Using UPET and PET-OMat-S, a series of runs was performed on Ge2SiN4 (I-42d) to locate the biaxial strain in the (001) plane at which its mean nearest-neighbour distance equals 1.7810 Å within 0.0010 Å. The setting may take the values -3.6, -2.4, -1.2 and 0 % and no others.

The value obtained at 0 %, the starting point, is 1.7839 Å. The result up to this point is too high. Given that stretching a crystal usually moves its atoms apart, the setting -2.4 % is taken next, and it gives 1.7745 Å. A straight line through the last two runs reaches the target at about -0.7 %. The nearest available setting, -1.2 %, gives 1.7788 Å. Neither -1.2 % nor 0 %, the two neighbouring settings whose results enclose 1.7810 Å, comes within the tolerance. The nearer result belongs to -1.2 % and amounts to 1.7788 Å. A linear estimate between the two points gives about -0.7 % for the target.